## A screen of crystals that contain tellurium for a chosen density

Here the aim was a density of 6.84 g/cm³, within 0.07 g/cm³, among 10 crystals that contain tellurium. Each candidate was calculated in turn at the r2SCAN+rVV10 level in the unnamed plane-wave code.

Already known for all candidates, the mean atomic mass is shown below.

| candidate | structure | mean atomic mass (u) |
|---|---|---|
| MgCdTe2 | I-42d | 97.98 |
| Sn2Te3Se | P3m1 | 116.53 |
| TaSnTe4 | P2/m | 135.01 |
| Pt2Re2Te7Se | P3m1 | 144.56 |
| Nb2WTe2Se2S2 | P3m1 | 94.10 |
| Sc2GaInGe4Te10 | P3m1 | 102.28 |
| Zn2AlAgTe4 | I-42m | 97.00 |
| GaInTe2 | I4/mcm | 109.94 |
| Ge2Te | P2_1/m | 90.95 |
| MoTeSe | P-6m2 | 100.84 |

In earlier results for crystals that contain tellurium, those with a higher mean atomic mass were mostly found to have a higher density, and the candidates were selected accordingly.

Starting with MoTeSe, we obtain a density of 7.28 g/cm³. Being too high, the value calls for a lower mean atomic mass. For Nb2WTe2Se2S2, with 94.10 u, the result is 6.84 g/cm³. Since its value matches the target of 6.84 g/cm³ within the tolerance, this crystal is the one that was looked for.